Using VASP with PBEsol, we looked for the thickness of a film with (010) faces at which VW2Si6 (Immm) attains a surface energy of 2.657 J/m², accepting results within 0.006 J/m². Runs are available at 3.9, 7.8, 11.7 and 15.6 Å and at no other settings.

At 3.9 Å, the starting point, the result is 2.588 J/m².

Because the first run was already at a limit of the range and came out too low, the remaining choices all fall on one side. 11.7 Å was next in line and produced 2.705 J/m².

Since the target falls between the values obtained at 3.9 Å and 11.7 Å, the next run was placed at 7.8 Å, which yields 2.656 J/m².

The result falls within the tolerance, so this setting is the one we keep.

All of the runs described above are summarised in the following table, in chronological order.

```
thickness (Å),surface energy (J/m²)
3.9,2.588
11.7,2.705
7.8,2.656
```